Which of 8 crystals of four elements has a band gap of 0.58 eV, within 0.10 eV? The band gap is calculated for one candidate at a time with r2SCAN in VASP. Before these calculations, the structures were relaxed with PBEsol. The candidates, with their known mean atomic mass:

```
candidate	structure	mean atomic mass (u)
MgGa2GeN4	I-4	36.6
NaYSO	P3m1	40.0
Na2ScAgF6	Fm-3m	31.3
ScVAl2Sb2	F222	65.6
TiZn2SnO6	R3	39.3
Ni2IrRuSi4	Pm	65.4
Mg2Hg2SeS3	P3m1	78.1
TaSnPbC	P3m1	129.7
```

Candidates are selected according to a trend among crystals of four elements: earlier results show that a higher mean atomic mass mostly goes with a smaller band gap.

For MgGa2GeN4, the first candidate, the band gap comes out as 2.46 eV. Too high, so the search turns to a higher mean atomic mass, choosing Mg2Hg2SeS3 (78.1 u), which gives 0.51 eV. This meets the target of 0.58 eV within the tolerance, so the crystal is the one looked for.